At what strain along [1-100] under uniaxial stress does the minimum direct gap of WS2 (R3m) come to 1.918 eV, within 0.007 eV? This is answered by calculations with HLE17, carried out in VASP. Before these calculations, all structures were relaxed with a different method, HSE06+D3. Within this data set, results can only be looked up at -2.4, -1.6, -0.8 and 0 %.

The first run, at 0 %, gives 1.826 eV.
The search started at one end of the available settings. That first value is too low, so the remaining candidates all lie on one side, and -1.6 % comes next. Its result is 1.902 eV.
The result came closer to the target but did not reach it, so the search continues to -2.4 %. There the result is 1.939 eV.
Between the neighbouring settings -2.4 % and -1.6 %, the result passes through the target of 1.918 eV. Neither of the two results is within the tolerance, however, so no setting is accepted. The closest result comes from -1.6 % and is 1.902 eV. A linear estimate places the target at about -1.95 %.